In this exercise we look among 9 crystals that contain indium for one with an elastic constant C12 of 147.00 GPa, within 4.00 GPa. The elastic constant C12 is calculated for one candidate at a time with SevenNet-l3i5+D3(BJ) in SevenNet. From earlier calculations we know the formation energy of each candidate, and these values are collected in the table that follows.

| candidate | structure | formation energy (eV/atom) |
|---|---|---|
| GaInSe2 | P6_3mc | -0.494 |
| Sc3InO6 | R3 | -3.104 |
| Be2InN2Cl | P-6m2 | -0.501 |
| ScInN2 | P4/mmm | -0.942 |
| InBiPCl | R3m | -0.406 |
| Ga3InSe4 | P3m1 | -0.524 |
| GaInCu2O4 | P-6m2 | -1.201 |
| Ga2InAs3 | P6_3mc | -0.235 |
| ScAlIn2O6 | R3 | -2.456 |

The choice of candidates is guided by earlier results for crystals that contain indium, in which a higher formation energy mostly comes with a lower elastic constant C12.

1. We start with GaInSe2, whose elastic constant C12 comes out as 34.59 GPa.
2. Since we are below the target, the next candidate should have a lower formation energy. We choose Sc3InO6, whose formation energy is -3.104 eV/atom, and get 150.24 GPa.

That makes this crystal the one sought, and no further candidates need to be checked.